Selection by effective electron mass among crystals of three elements

r2SCAN+D3(BJ) calculations in GPAW are used to identify, among 8 crystals of three elements, a crystal whose effective electron mass equals 0.372 mₑ within 0.010 mₑ. One candidate is calculated at a time. Structural relaxation was performed separately, using PBE+D3(BJ), before the properties were computed.

The following table lists the candidates together with their band gap, taken from earlier calculations.

| candidate | structure | band gap (eV) |
|---|---|---|
| K3HI2 | P4/mmm | 4.00 |
| ZnSnO2 | P4mm | 1.75 |
| GaInSe2 | C2/m | 1.00 |
| ZnSiN2 | R3m | 1.13 |
| Li2MgO2 | P-3m1 | 6.07 |
| BiIO | P4/nmm | 1.97 |
| BiBrO | P4/nmm | 2.52 |
| BiClO | P4/nmm | 3.02 |

For crystals of three elements, it is known from earlier results that the effective electron mass is mostly larger where the band gap is larger. This relation is applied when candidates are chosen.

A value of 0.208 mₑ is obtained for GaInSe2, the first candidate.

A larger band gap is sought next because the value is too low, and BiBrO, with a band gap of 2.52 eV, gives 0.380 mₑ.

With this value, the target of 0.372 mₑ is reached, and this crystal was taken as the answer after two runs.